# Finding the wanted minimum optical phonon frequency among crystals that contain phosphorus

Which of 9 crystals that contain phosphorus has a minimum optical phonon frequency of 56.7 cm⁻¹, to within 3.0 cm⁻¹? I answer it with GFN1-xTB in tblite, one candidate after another. From earlier calculations, the candidates have the following values of mean nearest-neighbour distance.

| candidate | structure | mean nearest-neighbour distance (Å) |
|---|---|---|
| AlGa2As2P | I-4m2 | 2.43 |
| GaInAsP | P3m1 | 2.48 |
| B5P2N3 | R3m | 1.66 |
| AlGa3As3P | Pm | 2.43 |
| Al2In3As3P2 | R3m | 2.48 |
| Ga2In3As4P | R3m | 2.51 |
| Ga3SbAs2P2 | Cm | 2.46 |
| Al2Ga2InP5 | Imm2 | 2.42 |
| AlP | wurtzite | 2.41 |

The choice follows a trend from earlier results for crystals that contain phosphorus: a larger mean nearest-neighbour distance mostly comes with a lower minimum optical phonon frequency.

The first candidate is Al2In3As3P2, with a minimum optical phonon frequency of 17.1 cm⁻¹. The value is too low. Next is AlP, with a smaller mean nearest-neighbour distance of 2.41 Å, and it gives 94.2 cm⁻¹. Too high, so I move to a larger mean nearest-neighbour distance. Ga3SbAs2P2 has 2.46 Å and comes out at 43.3 cm⁻¹. Too low, so I move to a smaller mean nearest-neighbour distance. Al2Ga2InP5 has 2.42 Å and comes out at 55.9 cm⁻¹. That is within the tolerance, so this is the crystal the search was for.